This record addresses the following question: at which strain along [010] under uniaxial stress does the minimum direct gap of Al2Ga4As3P3 (P1) reach 1.297 eV, within 0.004 eV? The answer is determined by calculations with PBEsol in the unnamed plane-wave code. Calculations are available only at the following settings: -3, -2, -1 and 0 %.

The run at 0 %, the first of the series, gives 1.343 eV. The search began at the end of the range of settings. That result exceeded the target, which leaves settings in only one direction. Accordingly, −1 % followed, with a result of 1.324 eV. On a straight line through the last two results, the target lies at approximately −2.4 %. At −2 %, the closest available setting, the value is 1.294 eV. The search therefore ends, having required three runs in total.

The following table gives all runs described above, in the order in which they were made.

```
strain (%)  minimum direct gap (eV)
0                             1.343
−1                            1.324
−2                            1.294
```